Target: volume per atom of ZnCdSe2 (P3m1) equal to 26.60 Å³ ± 0.02 Å³, varying the strain along [1-100] under uniaxial stress. Method: PET-OMat-S, run in UPET. Calculations are available only at the following settings: -3, -2, -1 and 0 %.

Starting at −2 %, the result is 26.50 Å³.

The setting −1 % is chosen next, since the value so far is too low and stretching a crystal usually gives it more volume. The calculation at −1 % gives 26.61 Å³. The deviation from 26.60 Å³ is within the tolerance. The search is complete after two runs.